Which biaxial strain in the (0001) plane puts the mean nearest-neighbour distance of CsRbCl2 (P-3m1) at 3.352 Å, allowing 0.002 Å either way? Runs with vdW-DF-cx in SIESTA 5.4.2 provide the answer. Runs were possible at a fixed set of values, namely 0, +1, +2 and +3 %.

At +3 %, the first calculation yields 3.379 Å. The result is too high. Basic physics says that stretching a crystal usually moves its atoms apart. This makes +2 % the sensible next setting. It returns 3.365 Å.

A linear estimate from the last two runs puts the target near +1.1 %. We run at +1 %, the nearest setting. The result is 3.352 Å. This result is close enough to the target of 3.352 Å. The search is over after three runs.